The task is to find the share of Al replaced by Ga that brings the lattice parameter a of AlN (rock salt) to 4.042 Å, within 0.009 Å. Each run uses r2SCAN in GPAW. Only the settings 0, 25, 50, 75 and 100 % are available for this search.

The initial setting is 75 %, and the result is 4.192 Å. This is above the target. One run does not show which way to move, so a second run follows at 100 %. It gives 4.229 Å. The step went the wrong way, so the run at 50 %, on the other side, follows and gives 4.150 Å. The last step moved the right way but not far enough, so the next run goes further, to 0 %. It gives 4.046 Å. With this result inside the tolerance, the search concludes after four runs.